## BaTiO3 (C222_1): the biaxial strain in the (001) plane needed for a target mean nearest-neighbour distance

At which biaxial strain in the (001) plane does the mean nearest-neighbour distance of BaTiO3 (C222_1) reach 2.078 Å, within 0.001 Å? PBEsol calculations in VASP answer this. Only the settings 0, +0.8, +1.6 and +2.4 % can be computed.

Starting at 0 %, the value is 2.084 Å.

An extreme setting was tried first and returned a value above the target. The search continues on the one side left, with +1.6 %, which gives 2.077 Å. This matches the target within the tolerance. The search ends here, after two runs.